Finding the strain along [001] under uniaxial stress that gives Cd3Te2Se (Cm) a chosen uniaxial stress

Using bond-order in LAMMPS, we search for the strain along [001] under uniaxial stress at which the uniaxial stress of Cd3Te2Se (Cm) comes to 0.25 GPa, allowing a deviation of 0.04 GPa. We can run the calculation only at -1, -0.5, +0.5 and +1 %.

At −0.5 %, the starting point, the calculation yields −0.15 GPa.

The value so far is too low. Since more stretching needs more tensile stress, the next run moves to +0.5 %, which gives 0.18 GPa.

We continue in the same direction, since the last step does not go far enough, and run at +1 %. This gives 0.36 GPa.

The target 0.25 GPa falls between the results for +0.5 % and +1 %, which neighbour each other among the settings. Since neither result lies within the tolerance, the search ends with +0.5 % as the closest setting, at 0.18 GPa. A straight line between the two results reaches the target near +0.69 %.